The goal is a bulk modulus of 60.9 GPa, within 6.0 GPa, and the candidates are 8 crystals of three elements. Calculations with PET-MAD-S 1.6 in UPET are done for one candidate at a time.

The following table gives the volume per atom of the candidates, based on earlier calculations.

```
candidate  structure  volume per atom (Å³)
Al3SbAs2        Imm2                24.985
AuPdSn8         C222                24.883
In4Sb3P         Pmm2                32.395
Nb5C2N3         R-3m                11.172
NbRuGe         P-6m2                15.443
ZnHg4Se5       I-4m2                28.230
In5Ag4Sn3         Cm                22.879
Ta3VS10          P-4                22.989
```

For crystals of three elements, earlier results indicate that the bulk modulus is mostly lower where the volume per atom is larger. The choice of candidates follows this trend.

Starting with NbRuGe, the calculated bulk modulus is 189.7 GPa. Since the value is too high, the next choice is AuPdSn8, with a larger volume per atom of 24.883 Å³. The result is 53.9 GPa. That is too low. A candidate with a smaller volume per atom is needed, so Ta3VS10 (22.989 Å³) comes next and gives 31.3 GPa. With Ta3VS10, the value moved away from the target despite the rule of thumb, so the volume per atom is not the whole story. The search carries on from here. Since the value is too low, the next choice is In5Ag4Sn3, with a smaller volume per atom of 22.879 Å³. The result is 57.3 GPa. This is the crystal the search was looking for.